**Finding the strain along [0001] under uniaxial stress that gives Al2GaAs2P (P3m1) a chosen volume per atom**

This section describes how I searched for the strain along [0001] under uniaxial stress at which the volume per atom of Al2GaAs2P (P3m1) equals 22.429 Å³ within 0.010 Å³, with calculations at the SevenNet-l3i5 level in SevenNet. Only -1, -0.5, 0, +0.5 and +1 % can be used as settings.

The first run, at 0 %, gives 22.551 Å³. At this point the result was too high. It is known that stretching a crystal usually gives it more volume, so the next run used -0.5 % and gave 22.488 Å³.

A linear estimate from the last two points gives about -0.97 %, so I chose the nearest available setting, -1 %. This yields 22.426 Å³. This falls within the tolerance, which ends the search after three runs.